The aim was to find, among 13 crystals of space group Cm, one whose band gap is 4.402 eV to within 0.200 eV, calculating candidates one after another with PBEsol in Quantum ESPRESSO 7.5. Before the calculations, the structures were relaxed with a different method, PBE. Below, each candidate is shown with its known mean atomic mass.

```
candidate  mean atomic mass (u)
ScAl3O6                      22
Al3InN4                      31
YAl3N4                       28
AlGaIn2S6                    52
Ta5NbC2N4                    90
Sc3InO6                      35
SiGeN2O                      29
Al2InN3                      35
NbSiC2                       36
MgZn3O4                      36
Nb3AsP2                      69
TaNbAl2O8                    38
Hf2SiGeO8                    49
```

In earlier results for crystals of space group Cm, the band gap was mostly smaller where the mean atomic mass was higher. The search uses this as a guide.

The first candidate is AlGaIn2S6, whose band gap comes out as 1.065 eV. Since the result is too low, we chose ScAl3O6, whose mean atomic mass is lower at 22 u, and obtained 4.273 eV. This is within the tolerance, so the crystal sought has been found after two runs.